For NaLaTi2O6 (I-42m), the biaxial strain in the (001) plane is sought at which the strain normal to the plane amounts to −0.719 %, with a tolerance of 0.200 %. Calculations with PBEsol in CP2K serve to find it. The settings open to calculation are restricted to -2.4, -1.2, +1.2 and +2.4 %.

A value of 0.884 % results from the first run, at −1.2 %. The value obtained so far is too high. Since a crystal that is stretched in a plane usually gets thinner across it, the next run is made at +2.4 %, which gives −1.528 %. If the last two runs are joined by a straight line, the target is reached at about +1.2 %. The nearest setting that can be used is +1.2 %, where the value is −0.797 %. This value lies within the tolerance of the target, so the search is concluded after three runs.